Locating the strain along [110] under uniaxial stress at which In4Sb3P (P-43m) reaches a set uniaxial stress

The task is to find the strain along [110] under uniaxial stress that puts the uniaxial stress of In4Sb3P (P-43m) at -0.4 GPa, with a tolerance of 0.1 GPa. We calculate with MACE-MPA-0+D3(BJ), using MACE. The available settings are -1.5, -0.75, +0.75 and +1.5 %. There are no runs at any other setting.

We start at +1.5 %. That gives 0.7 GPa.

Current value: too high. The physics says that more stretching needs more tensile stress, so the next setting is -0.75 %, and it yields -0.4 GPa. That is close enough to -0.4 GPa, within the tolerance, so the search ends after two runs.